The minimum direct gap of Sn2SeS (single layer) is to be brought to 1.040 eV, within 0.006 eV, by adjusting the biaxial strain in its plane. Each run is a WC calculation in GPAW. The geometries were taken from an earlier relaxation with PBEsol. Results can be obtained at 0, +0.75, +1.5 and +2.25 % and at no other setting.

Starting at 0 %, one obtains 0.958 eV. The search began at the end of the range. That first value was too low. So the remaining settings all lie on one side. Next comes +0.75 %, which gives 0.995 eV. From the last two runs, a linear estimate puts the target at about +1.66 %. At +1.5 %, the nearest setting to this, the result is 1.038 eV. The result meets the target within the tolerance, and the search stops here, after three runs.